Finding the biaxial strain in the (010) plane that gives SiGe7 (Cm) a set in-plane stress

At which biaxial strain in the (010) plane does SiGe7 (Cm) reach an in-plane stress of 1.62 GPa, within 0.30 GPa? PBE calculations in GPAW 26.7.0 answer this. Runs are possible only at -2, -1, +1 and +2 %.

First, at -2 %, the result is -3.22 GPa.

Because more stretching needs more tensile stress, a value that is too low calls for +1 %. Result: 1.46 GPa.

The result is close enough to 1.62 GPa, so the search is complete after two runs.